The aim was to find which of 13 crystals of space group Cm had a longitudinal speed of sound of 3.630 km/s, within 0.070 km/s. The longitudinal speed of sound was calculated for one candidate at a time with Stillinger-Weber in LAMMPS 22 Jul 2025. The following table lists the mean atomic mass of each candidate, which was known before any calculation.

```
candidate      mean atomic mass (u)
ZnCd4Se4S                     86.30
Zn3CdHg4Te8                  133.23
CdHg4Te4S                    145.72
Zn5HgSe2S4                    67.81
Cd3HgTeSe2S                  106.93
Cd6SeS5                       76.14
Hg5Se2S3                     125.71
HgCdTe2                      142.05
Zn5Cd5Te8S2                   98.69
ZnCd4Se3S2                    81.61
Zn2CdHg3Te3S3                110.33
ZnHg3Se2S2                   111.15
ZnHg3Te2S2                   123.31
```

The choice of the next candidate was guided by earlier results for crystals of space group Cm: in these, a higher mean atomic mass was mostly found together with a lower longitudinal speed of sound.

The search began with Zn5HgSe2S4, whose longitudinal speed of sound came out as 4.854 km/s. To bring the value down, a higher mean atomic mass was needed. ZnHg3Se2S2, with a mean atomic mass of 111.15 u, came next and gave 3.605 km/s. The search ended here, since this crystal was the one being looked for.